Which of 9 crystals that contain zinc has a Drude plasma energy of 6.86 eV, within 0.20 eV? Drude plasma energy is calculated one candidate at a time with r2SCAN in the unnamed code.

The table gives the volume per atom of each candidate, taken from earlier calculations.

```
candidate              volume per atom (Å³)
ZnNiSb (half-Heusler)                16.957
MgZn2Cu (P4/mmm)                     14.634
Ba3ZnO (Pm-3m)                       32.525
Y3Zn2Cu (P4/mmm)                     22.008
BaZn (CsCl type)                     33.964
Mg2Zn (antifluorite)                 21.991
ZnAu (CsCl type)                     15.610
LaZn3 (Cu3Au type)                   21.901
ZnCu (Pmma)                          12.451
```

The choice is guided by earlier results for crystals that contain zinc: where the volume per atom is larger, the Drude plasma energy is mostly lower. The first candidate, Ba3ZnO, gives 3.54 eV. The result is too low, so LaZn3 follows, its volume per atom smaller at 21.901 Å³. Result 4.59 eV. That is too low, so the next candidate has a smaller volume per atom: MgZn2Cu, with 14.634 Å³. It gives 8.02 eV. By a straight line through the last two points, the target lies near 17.092 Å³ in volume per atom. ZnNiSb (16.957 Å³) is nearest and gives 6.78 eV. This crystal lies within tolerance of the target, and the search is complete.